We look among 9 crystals of space group P-3m1 that contain sulfur for one with a maximum atomic spin moment of 1.10 μB, within 0.10 μB. The maximum atomic spin moment is calculated for one candidate at a time, with rVV10 in the unnamed code.

Earlier calculations provide the following values of mean nearest-neighbour distance.

| candidate | mean nearest-neighbour distance (Å) |
|---|---|
| Ga2CoS4 | 2.31 |
| ReSn2S6 | 2.55 |
| ReSnSe2S2 | 2.59 |
| CrGa2S4 | 2.35 |
| V3Se2S4 | 2.41 |
| Hf3VS8 | 2.53 |
| MnGa2S4 | 2.32 |
| CrS2 | 2.37 |
| ZrMo2Sn2S10 | 2.54 |

Among crystals of space group P-3m1 that contain sulfur, those with a larger mean nearest-neighbour distance mostly have a smaller maximum atomic spin moment, according to earlier results. The search uses this trend. For ReSn2S6, the first candidate, the maximum atomic spin moment is 0.65 μB. Since this is too low, a crystal with a smaller mean nearest-neighbour distance is taken next: Hf3VS8, with a mean nearest-neighbour distance of 2.53 Å, which gives 1.10 μB. The tolerance is met. The search is complete after two runs.